# A screen of crystals of space group P-6m2 for a chosen mean nearest-neighbour distance

Among 14 crystals of space group P-6m2, we look for a mean nearest-neighbour distance of 2.23 Å, allowing a tolerance of 0.03 Å. The mean nearest-neighbour distance is computed with r2SCAN in GPAW, one candidate at a time.

The table below lists the known mean atomic mass of every candidate.

| candidate | mean atomic mass (u) |
|---|---|
| BaLiAs | 73.1 |
| BaLiSb | 88.7 |
| NbCo4W | 85.4 |
| Sc2BeP2Se | 40.0 |
| Zr4SeC2S | 62.5 |
| ZrWC2 | 74.8 |
| NbMo2N3 | 54.5 |
| Ag2BiSb | 136.6 |
| InAgBi2 | 160.2 |
| SrSn2PbO6 | 62.8 |
| Li2CdGe | 49.7 |
| BaLiP | 58.4 |
| V4AsPC2 | 41.7 |
| In2CdSnO6 | 55.7 |

The choice of the next candidate follows a tendency seen in earlier results for crystals of space group P-6m2, where a higher mean atomic mass mostly goes with a larger mean nearest-neighbour distance. Starting with Ag2BiSb, we obtain a mean nearest-neighbour distance of 2.86 Å. The value exceeds the target, so we turn to a lower mean atomic mass and calculate ZrWC2 (74.8 u), which yields 2.22 Å. This crystal is therefore the one that was sought, and the search ends after two runs.